So for AuCl3 (P2_1/c), we're looking for the pressure where the lattice parameter a comes out at 6.1978 Å, within 0.0200 Å. The runs are rev-vdW-DF2, done in Quantum ESPRESSO. Runs are possible at 0, 0.5, 1, 1.5 and 2 GPa. That's the full list.

Let's begin at 0 GPa. We get 6.4513 Å. So far the value is too high. We know that pressure usually shortens the lattice parameters. So the next setting is 0.5 GPa. It gives 6.3708 Å. A linear estimate from the last two runs says about 1.57 GPa. Closest available is 1.5 GPa. It gives 6.2063 Å. That is within the tolerance. We stop here.